### Target volume per atom of Si3Sn (R3m): scan over strain along [0001] under uniaxial stress

The task was to find the strain along [0001] under uniaxial stress at which the volume per atom of Si3Sn (R3m) reached 24.25 Å³, within 0.05 Å³. This was answered with calculations using PBE in GPAW 26.7.0. Runs could be carried out only at -3, -1.5, 0, +1.5 and +3 %.

Starting at 0 %, the calculation returned 24.01 Å³. The result was too low, and it is known that stretching a crystal usually gives it more volume. The search therefore moved to +3 %, which gave 24.49 Å³. From the last two runs, a linear estimate placed the target near +1.5 %. We used the closest available setting, +1.5 %, and obtained 24.25 Å³. That result was close enough to 24.25 Å³, so the search stopped after three runs.

For reference, the runs described above are given below in the order in which they were performed.

| strain (%) | volume per atom (Å³) |
|---|---|
| 0 | 24.01 |
| 3 | 24.49 |
| 1.5 | 24.25 |